# Targeting a given transverse speed of sound within crystals of three elements

Calculations with LDA in SIESTA were performed for one candidate at a time, to identify which of 10 crystals of three elements has a transverse speed of sound of 3.1 km/s within 0.1 km/s.

The volume per atom of each candidate, taken from earlier calculations, is listed below.

| candidate | structure | volume per atom (Å³) |
|---|---|---|
| Y2PN | P4/mmm | 17.916 |
| CdPbSe2 | R-3m | 24.778 |
| Li2CuPb | F-43m | 15.575 |
| Mg2AsBr | R3m | 27.717 |
| LiGa2Ni | Heusler | 11.971 |
| HgSnS2 | R-3m | 21.413 |
| GeSb2O6 | P-31m | 12.973 |
| Mg3Te2Se | I-4m2 | 30.459 |
| NaLiCl2 | P4/mmm | 18.375 |
| Sc2InN3 | P-3m1 | 11.412 |

Within crystals of three elements, earlier results link a larger volume per atom to a lower transverse speed of sound in most cases. The candidates were chosen on this basis.

First, CdPbSe2 was calculated. The result is 1.9 km/s.

The value lies below the target. Y2PN, whose volume per atom is smaller at 17.916 Å³, was calculated next and gives 4.1 km/s.

The linear estimate from the last two results is a volume per atom of about 21.035 Å³. The closest remaining candidate is HgSnS2, with 21.413 Å³, and it yields 1.4 km/s.

Linear estimate: a volume per atom of about 19.211 Å³. Nearest remaining candidate: NaLiCl2, with 18.375 Å³. Result: 3.1 km/s.

This crystal is the one sought, and the search ends after four runs.